Task: find which of 16 crystals of four elements has a mean nearest-neighbour distance of 2.05 Å within 0.04 Å, calculating the mean nearest-neighbour distance with MACE-MPA-0 in MACE for one candidate at a time.

The table gives the known mean atomic mass for every candidate.

\begin{tabular}{lr}
\hline
candidate & mean atomic mass (u) \\
\hline
Sc2GaBN4 (Aem2) & 28 \\
Ta4GaTe4Se4 (F-43m) & 125 \\
HfTiV2Si8 (Cm) & 46 \\
BaSrHf2O6 (Cmmm) & 68 \\
MgZnSn2Sb4 (I-4) & 102 \\
AlNiBN (P4/nmm) & 28 \\
GeSnPb3C3 (Pmm2) & 106 \\
Al2InBN4 (P3m1) & 29 \\
Ca2TaBiO6 (Fm-3m) & 57 \\
CsLiTa2O6 (R3m) & 60 \\
Al2Ga2InSb5 (Imm2) & 92 \\
SrCaSn2O6 (Pmma) & 46 \\
TiSi2SnC2 (P3m1) & 41 \\
ScAl3Cu2O8 (R-3m) & 27 \\
Sr2YRuO6 (R-3) & 46 \\
ZrNbV2Si4 (Pmm2) & 50 \\
\hline
\end{tabular}

Guide: for crystals of four elements, earlier results show a larger mean nearest-neighbour distance mostly where the mean atomic mass is higher. For SrCaSn2O6, tried first, the mean nearest-neighbour distance comes out at 2.15 Å. To come down, the search turns to a lower mean atomic mass: TiSi2SnC2 (mean atomic mass 41 u) yields 2.07 Å. TiSi2SnC2 meets the target with 2.07 Å, after two runs.